## Searching crystals with the zinc-blende structure for a crystal with a wanted lattice parameter a

Using VASP 6.6.1 with r2SCAN, we calculate the lattice parameter a of 16 crystals with the zinc-blende structure, one at a time, until one reaches 4.228 Å within 0.100 Å.

The mean atomic mass is already known for each candidate and is listed below.

\begin{tabular}{lr}
\hline
candidate & mean atomic mass (u) \\
\hline
CsSb & 127 \\
CdS & 72 \\
InI & 121 \\
HgSe & 140 \\
GaP & 50 \\
BSb & 66 \\
AlAs & 51 \\
NbC & 52 \\
AgSe & 93 \\
HfN & 96 \\
InS & 73 \\
AlSb & 74 \\
NiN & 36 \\
HgO & 108 \\
LiI & 67 \\
RhGe & 88 \\
\hline
\end{tabular}

Since earlier results for crystals with the zinc-blende structure mostly pair a higher mean atomic mass with a larger lattice parameter a, we choose candidates accordingly.

The first result, for RhGe, is 5.456 Å. The value is above the target. The next candidate should have a lower mean atomic mass. NbC has 52 u, and it gives 4.857 Å. To bring the value down, the search moves to a lower mean atomic mass and takes NiN (36 u), which gives 4.284 Å. With 4.284 Å, NiN reaches the target of 4.228 Å. The search took three runs.